Problem: which of 9 crystals that contain nitrogen has a minimum optical phonon frequency of 178 cm⁻¹, within 7 cm⁻¹? The minimum optical phonon frequency is calculated for one candidate at a time with rev-vdW-DF2 in CP2K.

Earlier calculations give the following values of bulk modulus for the candidates.

| candidate | structure | bulk modulus (GPa) |
|---|---|---|
| NbN | WC type | 319.7 |
| Sn3N4 | I-43d | 94.5 |
| ScNbBr2N2 | P-6m2 | 56.6 |
| HfNbCN | P4/mmm | 291.7 |
| InBSbN | P3m1 | 83.1 |
| YAlN2 | R-3m | 185.9 |
| LiCSN | R3m | 17.2 |
| TiNbCN | P4/mmm | 297.9 |
| YAl2InN4 | P-42m | 147.3 |

For crystals that contain nitrogen, a higher bulk modulus mostly goes with a higher minimum optical phonon frequency, as earlier results show. We use this to choose. The first candidate is LiCSN, whose minimum optical phonon frequency comes out as 95 cm⁻¹. Too low, then. Next is InBSbN, whose bulk modulus of 83.1 GPa is higher, and it yields 64 cm⁻¹. For InBSbN, the outcome runs against the tendency, so bulk modulus does not account for everything. The search goes on. As the value falls short of the target, the next candidate should have a higher bulk modulus. This is YAlN2, at 185.9 GPa, which gives 159 cm⁻¹. To bring the value up, the next candidate has a higher bulk modulus: HfNbCN (291.7 GPa). It returns 175 cm⁻¹. Here we have found the crystal in question, and no further run is needed.